Matching a target formation energy within a set of crystals of space group P6_3mc that contain nitrogen

The task is to identify, among 10 crystals of space group P6_3mc that contain nitrogen, a crystal whose formation energy equals -1.0796 eV/atom within 0.0500 eV/atom. Calculations are performed with MACE-MPA-0 in MACE 0.3.16 for one candidate at a time. Earlier calculations provide the volume per atom for every candidate, and these values are collected in the table below.

```
candidate   volume per atom (Å³)
GaAl3N4                   10.930
Ti2AlN3                   11.466
AlIn2N3                   14.241
CuCSN                     17.935
CrN                        8.220
AlGa2N3                   11.362
Ti2Cr2AlN3                10.418
MoN                        9.948
CuSeCN                    19.816
AlB3N4                     6.987
```

In earlier results for crystals of space group P6_3mc that contain nitrogen, those with a larger volume per atom have mostly shown a higher formation energy too, and the selection of candidates relies on this.

For CrN, with which the search opens, the result is -0.4991 eV/atom. Since the result lies above the target, we turn to a crystal with a smaller volume per atom, namely AlB3N4 at 6.987 Å³. It gives -1.0678 eV/atom. Since the value falls inside the tolerance, the search ends here with this crystal as the one sought.